Target: a volume per atom of 15.4 Å³ for AlPtMo6 (Pm-3), within 0.1 Å³. The biaxial strain in the (110) plane is varied. Runs use PBEsol in VASP. Runs are available only at -1.6, -0.8, 0, +0.8 and +1.6 %.

Run 1 at 0 % gives 15.1 Å³. So far the value is too low. The search moves to +1.6 % because stretching a crystal usually gives it more volume. Result: 15.4 Å³. This is within the tolerance. The search ends.